**Selecting a crystal by its change in volume per atom from among bismuth-doped crystals**

Calculations with PBEsol in VASP are used to identify which of 13 bismuth-doped crystals has a change in volume per atom of 1.8 %, to within 0.1 %. They are done one candidate at a time.

The table below lists the distance to the site's neighbours of every candidate, taken from earlier calculations.

```
candidate	crystal structure	defect	mean distance to neighbours (Å)
SnSiO4	P2_1	Bi-doped, cell of 24 atoms	2.2033
Si5Ge2SnC4	P3m1	Bi-doped, cell of 36 atoms	2.4887
Ti2NbN3	I4/mmm	Bi-doped, cell of 30 atoms	2.2950
Pb3TeSe2	P-3m1	Bi-doped, −1.5% biaxial strain in the (0001) plane, cell of 24 atoms	3.1561
Si2GeSn	P-4m2	Bi-doped, cell of 32 atoms	2.7124
In4SeS3	Pm	Bi-doped, cell of 32 atoms	2.8788
Ru4SiGe3	R3	Bi-doped, cell of 32 atoms	2.6240
ZrN	NiAs type	Bi-doped, cell of 36 atoms	2.4535
CaCuO2	P4/mmm	Bi-doped, cell of 32 atoms	2.4902
MgSc2Se4	I4_1/amd	Bi-doped, cell of 28 atoms	2.7530
CoNiO2	R-3m	Bi-doped, cell of 28 atoms	2.2233
MgZnCdO3	P3m1	Bi-doped, −1% biaxial strain in the (0001) plane, cell of 24 atoms	2.2907
Cu2Sb	P4/nmm	Bi-doped, cell of 24 atoms	2.8090
```

In earlier results for bismuth-doped crystals, the distance to the site's neighbours and the change in volume per atom mostly move in opposite directions: a larger distance to the site's neighbours goes with a smaller change in volume per atom. This is used to select the next candidate.

Starting with Bi-doped ZrN, the change in volume per atom is found to be 2.0 %. The result exceeds the target. The next candidate therefore has a larger distance to the site's neighbours: Bi-doped CaCuO2 (2.4902 Å), which gives 1.8 %. The result falls within the tolerance, and the search among the crystals stops here after two runs.